The task was to determine at which isotropic strain MgTe (zinc blende) has a pressure of 1.9 GPa to within 0.3 GPa. I answered it with PBEsol runs in the unnamed plane-wave code. In this setup, runs are possible only at -2, -1.5, -0.5, +0.5, +1, +1.5, +2, +2.5 and +3 %.

I started at +2 % and obtained -1.9 GPa. At this point the result is too low. I know that compressing the lattice raises the pressure, so the next setting to try is +0.5 %. It gave -0.5 GPa. A straight line through the last two runs reaches the target at about -2.07 %. The nearest available setting is -2 %, which gave 2.5 GPa. From a straight line through the last two runs I expected the target near -1.50 %. The run at -1.5 %, the nearest setting, gave 1.8 GPa. The result lies within the tolerance of the target, so no further runs are needed.